For 8 crystals that contain oxygen, the question is which one has a density of 7.439 g/cm³ within 0.060 g/cm³. Runs use LDA with VASP, one crystal at a time.

Each candidate with its known mean atomic mass:

```
candidate,mean atomic mass (u)
Ru2Bi2O7 (Fd-3m),66.6
LaNdO3 (P3m1),66.2
WSeO6 (P4mm),44.9
HfSiO4 (I4_1/amd),45.1
FeHO2 (Cmcm),22.2
ScInO3 (R3c),41.6
Sr3W2O9 (R-3c),55.3
TaNbP2O8 (I-4m2),38.6
```

Within crystals that contain oxygen, earlier data link a higher mean atomic mass with a higher density in most cases. This guides the choice, and the rule is not applied beyond crystals that contain oxygen. Starting with Ru2Bi2O7, the calculated density is 9.228 g/cm³. The result exceeds the target. Next is HfSiO4, whose mean atomic mass is lower at 45.1 u, and it gives 7.146 g/cm³. Below target, so a higher mean atomic mass is needed. Sr3W2O9, at 55.3 u, gives 7.263 g/cm³. The result falls short of the target. Next is LaNdO3, whose mean atomic mass is higher at 66.2 u, and it gives 7.404 g/cm³. This crystal is the one that was looked for. No further candidates are checked.